This part searches for a value of the share of P replaced by Sb that brings the volume per atom of GaP (zinc blende) to 27.40 Å³. Results within 0.40 Å³ count as a match. The method is MACE-MPA-0, and the program is MACE 0.3.16. The set of possible settings is 0, 25, 50, 75 and 100 %, and no others can be run.

The first calculation is at 25 %. The result is 22.88 Å³. This value is too low. One run does not show which way to go. So a second run is made at 0 %. It gives 20.88 Å³.

Following a straight line through the last two points, the target lies near 82 %. The next run is therefore at 75 %. It gives 27.27 Å³. The result matches 27.40 Å³ within the tolerance. So the search stops after three runs.